Locating a wanted mean nearest-neighbour distance among crystals that contain carbon

We look for the crystal among 12 crystals that contain carbon whose mean nearest-neighbour distance is 2.095 Å, within 0.010 Å, and calculate the mean nearest-neighbour distance of one candidate at a time with PET-MAD-S 1.6 in UPET.

Each candidate's mean atomic mass is known in advance, as the following table shows.

<table>
<tr><th>candidate</th><th>mean atomic mass (u)</th></tr>
<tr><td>HfTa5C6 (P-3m1)</td><td>96</td></tr>
<tr><td>NbMo3C2N2 (Pmm2)</td><td>54</td></tr>
<tr><td>NbMoCN (Pmm2)</td><td>54</td></tr>
<tr><td>Ga2BC2 (I4/mmm)</td><td>35</td></tr>
<tr><td>WMoC (P2_12_12)</td><td>97</td></tr>
<tr><td>VGaC2 (P6_3mc)</td><td>36</td></tr>
<tr><td>GePb4C3 (P-43m)</td><td>117</td></tr>
<tr><td>Cs2PtC2 (P-3m1)</td><td>97</td></tr>
<tr><td>HfSnC2 (P-4m2)</td><td>80</td></tr>
<tr><td>Al8Si2GeC3 (Cm)</td><td>27</td></tr>
<tr><td>Si3Ge2C (Cm)</td><td>40</td></tr>
<tr><td>ZrHf4CN4 (Imm2)</td><td>87</td></tr>
</table>

Among crystals that contain carbon, a higher mean atomic mass mostly goes with a larger mean nearest-neighbour distance, as earlier results show. The search uses this to pick candidates. We begin with HfSnC2 and obtain 2.180 Å. To bring the result down, the next candidate is NbMo3C2N2, whose mean atomic mass of 54 u is lower. It gives 2.191 Å. Contrary to the rule of thumb, NbMo3C2N2 takes the result further from the target. The mean atomic mass evidently does not decide everything, and we continue. Since the value is too high, the search moves to VGaC2, whose mean atomic mass is lower at 36 u. Its result is 1.911 Å. The value lies below the target, and Si3Ge2C, with a higher mean atomic mass of 40 u, comes next. The calculation yields 2.102 Å. This crystal fits the target of 2.095 Å, and the search concludes after four runs in total.